# Candidates for a target formation energy among crystals of space group Cmmm

Among 11 crystals of space group Cmmm, one with a formation energy of −0.71 eV/atom, within 0.03 eV/atom, is sought. Calculations use PET-OMAD-S in UPET 0.3.1, one candidate per run.

Mean nearest-neighbour distance for each candidate, from earlier calculations:

| candidate | mean nearest-neighbour distance (Å) |
|---|---|
| TiTaAl6 | 2.6960 |
| LaYPt4Si4 | 2.5735 |
| HfSnS4 | 2.4977 |
| CaCuPt4 | 2.6565 |
| RuMo3Si8 | 2.4799 |
| MgIn2 | 3.0141 |
| TiTaSi2 | 2.5569 |
| Ca4ZnCdN4 | 2.1124 |
| Au7Pd | 2.8379 |
| VMo | 2.5936 |
| NbAl6Mo | 2.6648 |

The choice of candidate follows a trend seen in earlier results for crystals of space group Cmmm. There, a larger mean nearest-neighbour distance mostly comes with a higher formation energy.

The first candidate is NbAl6Mo, with a formation energy of −0.35 eV/atom.

The result is above the target, so the next candidate has a smaller mean nearest-neighbour distance: RuMo3Si8, at 2.4799 Å. It gives −0.25 eV/atom.

The rule of thumb fails for RuMo3Si8, whose result moved away from the target. The mean nearest-neighbour distance is not the sole influence. Further candidates follow. To bring the value down, a crystal with a smaller mean nearest-neighbour distance is taken: Ca4ZnCdN4, at 2.1124 Å. Its result is −0.72 eV/atom.

The target of −0.71 eV/atom is met by this crystal, and the search stops here.